The task is to find the pressure at which the band gap of HC5SIO (P2_1/c) reaches 0.459 eV, within 0.030 eV. We answer this with r2SCAN+D3(BJ) calculations in the unnamed plane-wave code. Calculations are limited to this set: 0, 1.5, 3, 4.5 and 6 GPa.

We start at 3 GPa and get 0.651 eV. Since the value is too high and one run gives no direction, we try 0 GPa next, which gives 1.140 eV. A straight line through the last two runs reaches the target at about 4.2 GPa. The nearest setting available is 4.5 GPa, which gives 0.532 eV. We moved in the right direction but are not there yet. The next run, further on at 6 GPa, gives 0.466 eV. This is within the tolerance of the target, so the search stops here.